Setting the density of Zn3P2 (P4_2/nmc) by biaxial strain in the (100) plane

We need the biaxial strain in the (100) plane that brings the density of Zn3P2 (P4_2/nmc) to 4.84 g/cm³, within 0.01 g/cm³. Runs are made with PET-OMAD-S+D3(BJ) in UPET. The calculations cover -2, -1, 0, +1 and +2 %. No other settings are available.

First run, at 0 %: 4.97 g/cm³. Current result: too high. From physics, stretching a crystal usually lowers its density. So the search moves to +1 %. Result: 4.90 g/cm³. A linear estimate puts the target near +1.9 %. The run at +2 %, the nearest available, gives 4.84 g/cm³. This falls within the tolerance, and the search is done.